Among 12 crystals that contain silicon, one with a volume per atom of 11.6 Å³ is wanted, to within 0.7 Å³. The volume per atom is obtained for each candidate in turn with PBE, using the unnamed code. The table below gives the known mean atomic mass of each candidate.

```
candidate   structure  mean atomic mass (u)
Si2Ge3Sn3          Cm                 78.77
TaWSi2Ge2        C2/m                 94.37
Mg4SiGeO8         I-4                 23.28
W2Si3Ge          Amm2                 87.43
TiTaSi2Ge2       F222                 71.71
NbCoSi2        P4/mmm                 52.00
SiCO4          C222_1                 17.35
TiSi             Pnma                 37.98
ZrSi2          I4/mmm                 49.13
BaCa4Si3       P4/mmm                 47.74
CoNiSi4          R-3m                 38.33
ScAlSi2O7          C2                 21.83
```

For crystals that contain silicon, previous results indicate that the mean atomic mass and the volume per atom tend to rise together, a higher mean atomic mass mostly accompanying a larger volume per atom. The next candidate is chosen with this in mind.

1. Beginning with W2Si3Ge, the result is 14.1 Å³.
2. This is too high, so the next candidate has a lower mean atomic mass: Si2Ge3Sn3, with 78.77 u. It gives 28.9 Å³.
3. This goes against the rule of thumb: Si2Ge3Sn3 lies further from the target, showing that mean atomic mass is not the whole story. The search goes on. Since the result exceeds the target, SiCO4 is chosen next for its lower mean atomic mass of 17.35 u. Its value is 10.6 Å³.
4. A linear estimate based on the last two results puts the required mean atomic mass at about 20.71 u. The nearest candidate left is ScAlSi2O7, with 21.83 u, and the calculation gives 10.7 Å³.
5. Too low, so the search moves to a higher mean atomic mass. Mg4SiGeO8, at 23.28 u, yields 12.1 Å³.

This crystal matches the target within the tolerance and is the one sought.